Calculations with PBEsol, performed in the unnamed plane-wave code, are used to find the strain along [001] under uniaxial stress at which Al (fcc) has a transverse strain of -0.27 %, allowing a deviation of 0.06 %. Calculations are available only at the settings -2, -1, +1 and +2 %.

A first calculation at +2 % gives a value of -0.56 %. At this stage the value was too low. It is known that a crystal that is stretched in one direction usually shrinks across it. The search therefore turned to -1 %, and the result was 0.24 %. A linear estimate from the last two results places the target near +0.9 %. The closest setting that can be used is +1 %, and it yields -0.30 %. This meets the target of -0.27 % within the tolerance, and the search concludes after three runs.